Search over biaxial strain in the (111) plane for Ge (diamond). Goal: in-plane stress 1.306 GPa ± 0.300 GPa. Each run uses PET-OMat-S in UPET 0.3.1. Runs are available only at -2, -1, +1 and +2 %.

The first run, at -2 %, gives -3.012 GPa.

The last result was too low. Given that more stretching needs more tensile stress, -1 % is chosen next. It yields -1.437 GPa.

A straight line through the last two runs reaches the target at about +0.7 %. The nearest available setting, +1 %, gives 1.342 GPa.

This meets the target of 1.306 GPa within tolerance, so no further runs are needed.